Looking through crystals of two elements for a crystal with a given elastic constant C12

Among 11 crystals of two elements, we look for an elastic constant C12 of 67.0 GPa, give or take 2.0 GPa. The candidates are calculated one after another using PBE in the unnamed code. Earlier work has given us the volume per atom for all candidates, shown in the following table.

| candidate | structure | volume per atom (Å³) |
|---|---|---|
| RbF | rock salt | 23.679 |
| AlRu | CsCl type | 13.550 |
| HfB2 | P6/mmm | 9.958 |
| CdTe | wurtzite | 36.269 |
| Si3As4 | P-43m | 22.079 |
| TaSi2 | P6_422 | 14.661 |
| BP | wurtzite | 11.761 |
| GaSb | zinc blende | 29.995 |
| GeO2 | P3_121 | 14.396 |
| Si7Sn | P-43m | 22.110 |
| Sc3Ru2 | P6_3/m | 19.944 |

For crystals of two elements, earlier results suggest a simple guide: a larger volume per atom usually comes with a lower elastic constant C12.

The first candidate is CdTe, with an elastic constant C12 of 28.3 GPa. With the result below the target, the next choice is RbF, which has a smaller volume per atom of 23.679 Å³. Its result is 12.6 GPa. The result for RbF moved away from the target, against the rule of thumb, so the volume per atom is not all that counts. The search goes on. Since the result is below the target, we pick a crystal with a smaller volume per atom, namely BP (11.761 Å³). It gives 57.4 GPa. Too low. We move to HfB2, whose volume per atom is smaller at 9.958 Å³, and get 66.9 GPa. With this result within the tolerance, we have found our crystal after four runs in total.